Calculations with PBEsol in VASP 6.6.1 are used to find the biaxial strain in the (001) plane at which ZnAlGaO4 (Imma) has a minimum direct gap of 3.259 eV. A deviation of up to 0.020 eV is accepted. Runs can only be done at -2.4, -1.2, 0, +1.2 and +2.4 %.

The first setting is +2.4 %, and it gives 3.019 eV. The result of the first run, taken at an end of the available settings, is too low. This leaves the settings on one side only. With 0 %, the calculation gives 3.199 eV. A linear estimate from the last two runs points to about -0.8 %. The closest setting on offer is -1.2 %. It gives 3.262 eV. This is within the tolerance, and the search ends after three runs.